Calculations with PBE in VASP are run on one candidate at a time to find which of 12 crystals that contain aluminium has a volume per atom of 13.7 Å³, within 0.3 Å³.

The mean atomic mass of each candidate is already known and is listed below.

| candidate | structure | mean atomic mass (u) |
|---|---|---|
| Al3Ru2 | R-3m | 56.6 |
| LiAl3O | P3m1 | 20.8 |
| Al3BN2 | C2/m | 20.0 |
| Al4Co | P-6m2 | 33.4 |
| AlSe | P6/mmm | 53.0 |
| Al3Si2F | R-3m | 26.0 |
| Zr3AlN3 | P6_3/m | 49.0 |
| Al3B2As | P-62m | 29.6 |
| Al4B3Sb | P-62m | 32.8 |
| LiAl2B2 | P3m1 | 16.5 |
| AlBO2 | P4/mmm | 17.4 |
| ZrAl3B3N | Pmm2 | 27.3 |

The choice is guided by earlier results for crystals that contain aluminium: where the mean atomic mass is higher, the volume per atom is mostly larger too.

The search starts with Al3Ru2, which gives 14.6 Å³.

That is too high. The next candidate has a lower mean atomic mass: AlSe (53.0 u), which gives 19.5 Å³.

Contrary to the rule of thumb, the result for AlSe moves away from the target, so the mean atomic mass is only a rough guide. The search continues. As the value is above the target, Al4B3Sb is chosen next for its lower mean atomic mass of 32.8 u. It yields 22.7 Å³.

The result for Al4B3Sb moved away from the target, against the rule of thumb, so the mean atomic mass is not all that counts. The search continues. As the value is above the target, AlBO2 is chosen next for its lower mean atomic mass of 17.4 u. It yields 9.1 Å³.

A linear estimate from the last two results places the target near a mean atomic mass of 22.6 u. The closest remaining candidate is LiAl3O, at 20.8 u, which gives 13.5 Å³.

The result is close enough to the target, and the search among crystals stops here.